Choosing the biaxial strain in the (001) plane that gives Si5Ge3 (Amm2) a target band gap

The aim is to find the biaxial strain in the (001) plane at which the band gap of Si5Ge3 (Amm2) reaches 0.263 eV within 0.030 eV. Each run uses r2SCAN in VASP. Only the settings 0, +1.5, +3 and +4.5 % are available for calculation.

Run 1 is at +1.5 % and gives 0.485 eV. The result is above the target. A second run at +4.5 % is needed to find the direction. It gives 0.000 eV. A straight line through the last two runs reaches the target at about +2.9 %. The nearest available setting is +3 %, which gives 0.243 eV. The target is met within the tolerance. The search ends with this run.